**Controlling the lattice parameter a of Ta2Se5 (Cmmm) by pressure**

The question is at which pressure the lattice parameter a of Ta2Se5 (Cmmm) reaches 5.1793 Å, within 0.0010 Å. Calculations with SevenNet-l3i5 in SevenNet answer it. Calculations are available only at 0, 0.5, 1, 1.5 and 2 GPa, so the answer must be chosen from these settings.

In the first run, at 1.5 GPa, the value obtained is 5.1616 Å. It is known that pressure usually shortens the lattice parameters. The present value is too low, so the search moves to 0.5 GPa and obtains 5.1768 Å. Moving on in the same direction to 0 GPa gives 5.1800 Å, since the previous step had not gone far enough. This agrees with the target of 5.1793 Å within the tolerance, so the search ends after three runs.